The runs below search for the biaxial strain in its plane that gives Pb2SeS (single layer) a minimum direct gap of 1.801 eV, allowing 0.005 eV either way. They were done with HSE06@PBE in GPAW. The crystal structures had been relaxed with LDA before these calculations were made. The data set contains runs for 0, +0.5, +1 and +2 %, and for no other settings.

The search starts at 0 %, where the result is 1.766 eV. The first run used a setting at one end of the available range, and its value came out too low. Only settings on one side of it remain, so the next run uses +0.5 %. It gives 1.787 eV. The last two runs define a straight line that meets the target at about +0.83 %. The nearest setting available is +1 %, where the calculation gives 1.811 eV. The search stops here without a setting that fits. The neighbouring settings +0.5 % and +1 % give results on both sides of 1.801 eV, but both are outside the tolerance. The closer of the two is +1 %, with 1.811 eV. A straight line between them suggests about +0.79 % as the point where the target would be met.